Searching among crystals that contain bromine for a crystal with a chosen longitudinal speed of sound

Target for this search: a longitudinal speed of sound of 2.73 km/s, within 0.06 km/s, among 15 crystals that contain bromine. Candidates are calculated in turn with PET-OMAD-S in UPET 0.3.1.

Each candidate's mean nearest-neighbour distance, taken from earlier calculations, appears in the following table.

```
candidate     structure  mean nearest-neighbour distance (Å)
Sn2Pb2P2BrCl       P2/m                               2.8876
Cs3RbBr4          Pm-3m                               3.5585
K4HBr3            Pm-3m                               3.2214
Cu4IBr3           P-43m                               2.4472
Mg4PBr5           P-62m                               2.5685
K2PdBr4          P4/mmm                               2.7033
CaBr2              Pnnm                               2.8667
CsK3Br4           Pm-3m                               3.3861
Rb2IBr           P4/mmm                               3.5469
Ca2BrN             R-3m                               2.5884
Sr4IBr7              Cm                               3.0360
NaBr          rock salt                               2.9668
Cs2BrCl            R-3m                               3.4924
K3BrCl2          I4/mmm                               3.1277
LuBi2BrO4        P4/mmm                               2.3864
```

Guiding the choice is a rule from earlier results for crystals that contain bromine: as mean nearest-neighbour distance rises, longitudinal speed of sound mostly falls.

The first candidate is Cs3RbBr4, with a longitudinal speed of sound of 2.34 km/s. Too low. Next is CsK3Br4, whose mean nearest-neighbour distance of 3.3861 Å is smaller, with a result of 2.72 km/s. Being within the tolerance, this crystal concludes the search.